Finding a crystal with a given band gap among crystals that contain aluminium

This study searches among 12 crystals that contain aluminium for one with a band gap of 2.801 eV, to within 0.200 eV, calculating candidates one by one with vdW-DF in SIESTA. The geometries of the crystals come from an earlier relaxation with PBE.

For all candidates, the mean atomic mass is known in advance, as shown below.

```
candidate           mean atomic mass (u)
YAl3O6 (C2/m)                      26.58
Al2PtIr (P4/mmm)                  110.32
Al7Co4Ir (Pmmm)                    51.40
AlInO3 (R-3c)                      37.96
Al2AsP (Cm)                        39.96
ScAlO3 (I4/mcm)                    23.99
Al2CoRu (Heusler)                  53.49
Al2CuIr (P4/mmm)                   77.43
AlBN2 (P3m1)                       16.45
Al2PN (R3m)                        24.74
LaTa2AlS8 (Cm)                     65.36
Al5Ga2InN8 (P-42m)                 31.33
```

Earlier results for crystals that contain aluminium show that those with a higher mean atomic mass mostly have a smaller band gap. This trend guides the choice of the next candidate. Starting with Al2AsP, we obtain 1.743 eV. The value is below the target. The next candidate therefore has a lower mean atomic mass: ScAlO3, at 23.99 u, gives 2.813 eV. This crystal meets the requirement, and the search is complete after two runs.